Calculations with HSE06 in the unnamed code are used to establish the strain along [100] under uniaxial stress that gives HfGeSe4 (I4_1/a) a volume per atom of 22.668 Å³, to within 0.020 Å³. Runs are limited to the following settings: -1.2, 0, +1.2 and +2.4 %.

A first calculation is made at 0 %, with the result 22.561 Å³. So far the value is too low. It is known that stretching a crystal usually gives it more volume, and the search is therefore moved to +1.2 %, where 22.678 Å³ results. With this result inside the tolerance, the search is complete after two runs.